Finding the biaxial strain in the (100) plane at which LiTaO3 (C2/c) reaches a given density

The problem is to find the biaxial strain in the (100) plane at which the density of LiTaO3 (C2/c) reaches 6.43 g/cm³, within 0.01 g/cm³. Calculations with MACE-MPA-0 in MACE are used to answer it. Runs may be carried out at -3, -2, -1 and 0 %, and at no other settings.

A first calculation at 0 % gives a value of 6.27 g/cm³. Because stretching a crystal usually lowers its density, a result that is too low tells us on which side of the current setting to look. The next run uses -1 % and yields 6.36 g/cm³. A linear estimate from the last two results places the target near -1.8 %. We therefore run at -2 %, the nearest setting available, and obtain 6.44 g/cm³. The result therefore meets the target within the tolerance. In total, three runs were needed.